An ionisation energy of 5.1 eV, within 0.1 eV, is the target. The 10 candidates are films that contain nitrogen, and each is calculated individually with PBEsol in VASP 6.6.1.

For each candidate, the mean nearest-neighbour distance is available from earlier calculations. The table that follows gives these values.

```
candidate,crystal structure,film,mean nearest-neighbour distance (Å)
LiZnN(110),half-Heusler,8.6 Å,2.054
Sc3In2N5(010),Immm,6.8 Å,2.223
YSc2AlInN5(010),Imm2,9.2 Å,2.177
NaSi2N3(110),Cmc2_1,9.5 Å,1.808
CuSi2N3(110),Cmc2_1,4.7 Å,1.720
GaIn2AsN2(11-20),P3m1,7.2 Å,2.095
Sr2N(11-20),R-3m,7.6 Å,2.366
GaInSbN(11-20),R3m,7.8 Å,2.139
Ga4AsPN2(11-20),–,"7 Å, P at the surface",2.019
Ti2N2O(010),Cmc2_1,9.0 Å,1.812
```

Among films that contain nitrogen, a larger mean nearest-neighbour distance mostly goes with a lower ionisation energy, as earlier results show. The search uses this to choose the next candidate.

The first candidate is GaIn2AsN2(11-20). Its ionisation energy comes out as 4.8 eV. Being below the target, this calls for a candidate with a smaller mean nearest-neighbour distance. Ga4AsPN2(11-20), at 2.019 Å, gives 5.1 eV. This crystal is therefore the one that was sought.